Target lattice parameter c for ReMoSe2S2 (P3m1): a scan over pressure

The target is a lattice parameter c of 12.08 Å for ReMoSe2S2 (P3m1), with a tolerance of 0.02 Å. The setting varied is the pressure. Each run uses PBE+D3(BJ) in VASP. Calculations could be carried out at 0, 1.5, 3 and 4.5 GPa and at no other settings.

Run one is at 0 GPa, with a result of 12.39 Å. The result so far is too high. It is known that pressure usually shortens the lattice parameters. The next run therefore uses 3 GPa. It gives 12.07 Å. The tolerance is met, and the search stops after two runs. The exact target of 12.08 Å would lie at roughly 2.91 GPa, by interpolation between the runs.